### A crystal with the wanted ionisation energy among sheets that contain sulfur

Here is how I searched 11 sheets that contain sulfur for an ionisation energy of 5.56 eV, within 0.07 eV. The runs used WC in GPAW 26.7.0, one candidate at a time. These are the band gaps from earlier calculations, one per candidate.

| candidate | band gap (eV) |
|---|---|
| TiSnS4 | 0.00 |
| Tl2S | 1.25 |
| Sb2S3 | 0.62 |
| PtSnS4 | 1.19 |
| HfSnS4 | 0.25 |
| ZrPtS4 | 0.72 |
| HfPtS4 | 0.81 |
| PdS2 | 1.27 |
| Ga6TeSe3S2 | 2.20 |
| Sn2SeS | 0.83 |
| Bi2S3 | 0.99 |

The choice follows a trend seen for sheets that contain sulfur: where the band gap is larger, the ionisation energy is mostly lower. The first candidate was Bi2S3. Its ionisation energy came out at 6.37 eV. The result was above the target. So I went to a larger band gap and chose PdS2 (1.27 eV). That gave 5.58 eV. That matches 5.56 eV within the tolerance. This is the one. It took two runs.